# Search among lanthanum vacancies for a given defect formation energy

The task is to find, among 13 lanthanum vacancies, one whose defect formation energy is 1.9 eV within 0.4 eV. Calculations use PBEsol in the unnamed code, one crystal at a time. The outward shift of the neighbours of each candidate, known from earlier calculations:

| candidate | crystal structure | defect | mean outward shift of neighbours (Å) |
|---|---|---|---|
| LaTe3 | – | La vacancy, sheet, cell of 31 atoms | -0.1 |
| LaGaO3 | Imma | La vacancy, cell of 29 atoms | 0.2 |
| La6MgAl | P4/mmm | La vacancy (next to 2 Al, 8 La and 2 Mg), cell of 31 atoms | -0.1 |
| LaNi2Ge2 | I4/mmm | La vacancy, cell of 24 atoms | 0.0 |
| LaIr3Ge2 | P6/mmm | La vacancy, cell of 35 atoms | 0.0 |
| La3Pt3Bi4 | I-43d | La vacancy, cell of 39 atoms | 0.0 |
| La5YO9 | Cm | La vacancy (site 1 of 5), cell of 44 atoms | 0.3 |
| La2AuPt3Si4 | Amm2 | La vacancy (next to 2 Au, 8 Pt and 8 Si), cell of 29 atoms | 0.0 |
| LaS | rock salt | La vacancy, cell of 31 atoms | 0.0 |
| LaIr3 | R-3m | La vacancy (20-fold site), cell of 35 atoms | -0.1 |
| Th3LaZn2 | Fmm2 | La vacancy, cell of 23 atoms | 0.0 |
| LaRu2As2 | I4/mmm | La vacancy, cell of 24 atoms | 0.0 |
| LaMgGa | P-62m | La vacancy, cell of 26 atoms | 0.0 |

The choice is guided by earlier results for lanthanum vacancies: where the outward shift of the neighbours is larger, the defect formation energy is mostly higher as well.

Calculated first, the La vacancy in Th3LaZn2 has a defect formation energy of 2.5 eV.

The result exceeds the target, so the search moves to a smaller outward shift of the neighbours: the La vacancy in LaTe3 (-0.1 Å) yields 2.0 eV.

This is the crystal that was sought, and the search ends.